Looking through crystals of space group Pm for a target minimum direct gap

I looked for a crystal with a minimum direct gap of 2.9 eV, within 0.1 eV, among 13 crystals of space group Pm, working through them one at a time with PBE in CP2K 2026.2. Before these calculations, the structures were relaxed with PBEsol. The table below lists the mean atomic mass of each candidate, which was already known.

| candidate | mean atomic mass (u) |
|---|---|
| AlGaSbP | 62 |
| MgZn3Te4 | 91 |
| NaNbO3 | 33 |
| CdSiH2O4 | 26 |
| HgSiH2O4 | 37 |
| MgZn7O8 | 38 |
| HfSiSn2O8 | 48 |
| Mg3CdHgSe4S | 73 |
| ZrHfSn2O8 | 53 |
| Ta3VS10 | 65 |
| MgCd3Sn2O8 | 52 |
| ZnSiH2O4 | 20 |
| HfSi4GeN8 | 34 |

Earlier results for crystals of space group Pm show that those with a higher mean atomic mass mostly have a smaller minimum direct gap, and I used this to guide the choice.

To begin with I took ZnSiH2O4, which gave 3.6 eV. Being too high, the result pointed to a crystal with a higher mean atomic mass. That was HfSi4GeN8, at 34 u, with a result of 2.9 eV. This is therefore the crystal the search was meant to find, reached after two runs.